The aim is to find, among 11 crystals of space group I-4m2 that contain sulfur, a crystal whose band gap is 2.15 eV to within 0.09 eV. Candidates are calculated one after another using r2SCAN in VASP. The structures used here are those obtained from an earlier relaxation with PBE. For all candidates, the mean atomic mass is available in advance, as follows.

```json
[
  {"candidate": "ZnCd2S3", "mean atomic mass (u)": 64.40},
  {"candidate": "GaInGeS4", "mean atomic mass (u)": 55.06},
  {"candidate": "Cd5Te2S3", "mean atomic mass (u)": 91.34},
  {"candidate": "Mg5Te2S3", "mean atomic mass (u)": 47.29},
  {"candidate": "Cd5TeSe2S2", "mean atomic mass (u)": 91.17},
  {"candidate": "Zn4CdS5", "mean atomic mass (u)": 53.42},
  {"candidate": "SnBi2Te2S2", "mean atomic mass (u)": 122.28},
  {"candidate": "Zn2CdS3", "mean atomic mass (u)": 56.56},
  {"candidate": "SnSb2Te2S2", "mean atomic mass (u)": 97.36},
  {"candidate": "Zn4PbS5", "mean atomic mass (u)": 62.90},
  {"candidate": "Hg5Se3S2", "mean atomic mass (u)": 130.40}
]
```

Among crystals of space group I-4m2 that contain sulfur, a higher mean atomic mass has in earlier results mostly gone together with a smaller band gap. The search makes use of this tendency.

ZnCd2S3 is calculated first. Its band gap is 1.71 eV. The value lies below the target. Moving to a lower mean atomic mass, the next choice is Zn4CdS5 (mean atomic mass: 53.42 u), with the result 2.20 eV. Since the value is sufficiently close to the target of 2.15 eV, this is the crystal that was being looked for. The search required two runs.